Among 9 crystals that contain tin, one with a band gap of 0.763 eV within 0.100 eV is sought. Candidates are calculated one after another using revPBE in Quantum ESPRESSO. All structures had been relaxed with PBEsol prior to the calculations reported here.

The candidates and their previously known mean atomic mass are as follows.

```
candidate  structure  mean atomic mass (u)
Ba2ZrSnO6     P4/mmm                    58
CaLiSnHO4       P2_1                    29
Hf2SiSnO8      I-4m2                    53
SnO2          P3_121                    50
Tl2SnSe3         P-1                   127
SiSnSe2S2         P1                    61
GeSnTeSe        Pmm2                    99
Sn2P2O7       P2_1/c                    37
Si10GeSn          Pm                    39
```

The choice of candidates rests on a trend seen in earlier results for crystals that contain tin, where a higher mean atomic mass mostly comes with a smaller band gap.

Hf2SiSnO8 is taken first and gives 3.699 eV. This is too high, so a crystal with a higher mean atomic mass is taken next: Tl2SnSe3, whose mean atomic mass is 127 u. It gives 0.700 eV. With its result inside the tolerance, this crystal is the one sought, and no further candidates are examined.